This section looks for the pressure that brings the lattice parameter a of YTaO4 (P-4m2) to 3.524 Å within 0.003 Å. Each run is a PET-OMAD-S calculation in UPET 0.3.1. Runs can only be done at the following settings: 0, 3, 6 and 12 GPa.

The first setting is 0 GPa, which gives 3.552 Å.

We know that pressure usually shortens the lattice parameters. With the current value too high, that points towards 6 GPa, and the run there gives 3.525 Å. The result lies within the tolerance, which completes the search.